This study seeks the biaxial strain in the (001) plane that brings the volume per atom of Sn (I4_1/amd) to 29.6 Å³, within 0.1 Å³, by means of PBE calculations with VASP 6.6.1. The available runs are restricted to settings of 0, +1.5, +3 and +4.5 %.

We begin at 0 %, which gives 28.4 Å³. The value obtained so far is too low. Since stretching a crystal usually gives it more volume, the next run used +1.5 %, which gave 28.9 Å³. A straight line through the last two runs reaches the target at approximately +3.6 %. The nearest available setting, +3 %, gives 29.6 Å³. This meets the target: at +3 %, the value is 29.6 Å³, after three runs in total.